Among 16 crystals of space group F-43m that contain tin, I want one whose density of states near the Fermi level is 0.59 states/eV per atom, within 0.01 states/eV per atom. I run PBEsol in Quantum ESPRESSO 7.5, one candidate after another.

Known volumes per atom of the candidates, from earlier calculations:

| candidate | volume per atom (Å³) |
|---|---|
| Ni2AuSn | 14.543 |
| LiZnPtSn | 15.599 |
| NiCuAgSn | 14.788 |
| NiAg2Sn | 16.053 |
| Ni2CuSn | 12.886 |
| CuAgPdSn | 15.862 |
| Ni2AgSn | 14.339 |
| CuAgAuSn | 17.003 |
| Cu2PdSn | 14.569 |
| CuAgPtSn | 15.938 |
| Cu2AuSn | 15.645 |
| LiMgPtSn | 16.471 |
| LiMgPdSn | 16.577 |
| MgAgAuSn | 18.879 |
| MnNiRhSn | 14.219 |
| Li2CuSn | 14.969 |

I rely on a trend seen in earlier results for crystals of space group F-43m that contain tin: a larger volume per atom usually means a lower density of states near the Fermi level.

I start with CuAgAuSn. Its density of states near the Fermi level comes out at 0.23 states/eV per atom.

Too low a result was obtained, and the next candidate, MnNiRhSn, was picked for its smaller volume per atom of 14.219 Å³. Its result is 0.74 states/eV per atom.

A straight line through the last two results puts the target at a volume per atom of about 15.038 Å³. Of those left, Li2CuSn comes nearest, at 14.969 Å³. It gives 0.25 states/eV per atom.

The last two results, joined by a straight line, point to a volume per atom of about 14.449 Å³. I pick Ni2AuSn, at 14.543 Å³, and get 0.59 states/eV per atom.

This crystal meets the target. Done after four runs.